The question is at which pressure the lattice parameter a of GaAlP2 (P-4m2) reaches 3.8061 Å, within 0.0030 Å. Calculations with r2SCAN in VASP answer it. The available runs are limited to 0, 1.5, 3 and 4.5 GPa.

The first run, at 0 GPa, gives 3.8653 Å. The result so far is too high. Since pressure usually shortens the lattice parameters, the next setting is 3 GPa. It gives 3.8240 Å. A straight line through the last two runs reaches the target at about 4.3 GPa. The nearest setting available is 4.5 GPa. It gives 3.8055 Å. The result is close enough to the target. The search took three runs.